We look for the pressure at which BaTe (rock salt) has a minimum direct gap of 2.586 eV. A result within 0.010 eV of this counts as a match. All runs use G0W0@PBE in VASP. These calculations did not relax the structures themselves. The structures had already been relaxed with PBEsol. Before we look for an answer, keep in mind that calculations can only be run at a fixed set of settings, namely 0, 1, 2 and 3 GPa.

The search starts at 0 GPa, where the result is 2.866 eV. A value that is too high at an extreme setting narrows the search a good deal: only the settings on one side are left. Following this, we move on to 2 GPa. The calculation gives 2.672 eV.

If we draw a straight line through the last two results, it meets the target at roughly 2.9 GPa. We take the closest available setting, 3 GPa, and get 2.582 eV. This is close enough to the target of 2.586 eV, so the search ends after three runs.